### Screening of crystals of space group P4/mmm by transverse speed of sound

Among 10 crystals of space group P4/mmm, a crystal with a transverse speed of sound of 4.100 km/s, to within 0.090 km/s, was sought. Candidates were calculated one after another with PET-OMat-S, using UPET 0.3.1. Previously calculated values of the mean nearest-neighbour distance for the candidates were as follows.

| candidate | mean nearest-neighbour distance (Å) |
|---|---|
| TiAl | 2.831 |
| InPt5Pb | 2.840 |
| Fe2Co5Ni | 2.479 |
| Li5InP | 2.607 |
| Ca2TiNiO6 | 2.044 |
| CoAu | 2.718 |
| Al6CoNi4Pt | 2.510 |
| VAl2Fe4W | 2.495 |
| K2OsMoO6 | 2.117 |
| Lu2Ga8Cu | 2.761 |

Among crystals of space group P4/mmm, a larger mean nearest-neighbour distance had been found mostly to go with a lower transverse speed of sound in earlier results. The search made use of this trend.

The search began with CoAu, which gave a transverse speed of sound of 1.806 km/s. To raise the result, a candidate with a smaller mean nearest-neighbour distance was selected, namely K2OsMoO6 (2.117 Å). It gave 4.125 km/s. This result identified the crystal that had been sought, after two runs.